Finding a crystal with the required mean nearest-neighbour distance among crystals of space group Pnma

We seek, among 15 crystals of space group Pnma, one with a mean nearest-neighbour distance of 3.09 Å (tolerance 0.05 Å). Candidates are calculated one by one with MACE-MPA-0 in MACE.

For every candidate the mean atomic mass is known in advance:

```
candidate  mean atomic mass (u)
CaSiO3                     23.2
CaGeO3                     32.1
ZnIn2O4                    51.3
Fe3C2                      38.3
FeMoP                      60.9
AgAsS                      71.6
Ba2CdTe3                  128.3
InS                        73.4
Sc2O3                      27.6
TiGe                       60.2
CsSnBr3                    98.3
CaCO3                      20.0
NaTaO3                     50.4
TiCoSi                     45.0
MnO2                       29.0
```

For crystals of space group Pnma, earlier results show the mean nearest-neighbour distance is mostly larger where the mean atomic mass is higher. That points the way.

Starting with MnO2, the calculated mean nearest-neighbour distance is 1.93 Å.

Since the value falls short of the target, we choose a higher mean atomic mass: CsSnBr3 (98.3 u), which gives 3.09 Å.

This is the crystal we were looking for, so the search ends here.